Finding a target maximum atomic spin moment among sheets that contain oxygen

This section looks for a maximum atomic spin moment of 1.418 μB, within 0.040 μB, among 9 sheets that contain oxygen. We compute the maximum atomic spin moment of each candidate separately, with PBEsol in Quantum ESPRESSO.

For each candidate, the mean nearest-neighbour distance is known from earlier work. The table collects these results.

```
candidate  mean nearest-neighbour distance (Å)
CuSn3O4                                  2.051
FeCoO4                                   1.856
TiCoBr2O2                                2.124
TiMnBr2O2                                2.159
CrIO                                     2.197
TiNiBr2O2                                2.127
Cd2FeO6                                  1.911
V2NiO6                                   1.718
CrClO                                    2.080
```

In earlier results for sheets that contain oxygen, the mean nearest-neighbour distance and the maximum atomic spin moment mostly rise together. A larger mean nearest-neighbour distance thus points to a larger maximum atomic spin moment. This guides the choice.

The first candidate is CrClO. Its maximum atomic spin moment comes out at 2.391 μB. Since the result is too high, Cd2FeO6 comes next. Its mean nearest-neighbour distance of 1.911 Å is smaller. The calculation gives 2.118 μB. Too high. The next candidate should have a smaller mean nearest-neighbour distance. FeCoO4, at 1.856 Å, gives 1.883 μB. The last two results suggest, on a straight line, a mean nearest-neighbour distance of about 1.747 Å. So V2NiO6 comes next, with 1.718 Å. It gives 1.449 μB. This meets the target of 1.418 μB, so the search ends here.